Search for the pressure that brings the maximum atomic spin moment of Mn2CoIr (C2/m) to 0.392 μB, within 0.008 μB. The values are calculated with PBEsol in VASP 6.6.1. Only the following settings are available: 0, 2.5, 5 and 7.5 GPa.

At 0 GPa, the first run gives 0.448 μB. A value that is too high at an end setting leaves one direction open. The search takes that direction. 5 GPa gives 0.344 μB.

From the last two runs, a straight line puts the target at about 2.7 GPa. At 2.5 GPa the value is 0.391 μB. That meets the tolerance, and the search stops after three runs.

Below is every run from the text above, in the order of calculation.

```
pressure (GPa)  max. spin moment of an atom (μB)
0                                          0.448
5                                          0.344
2.5                                        0.391
```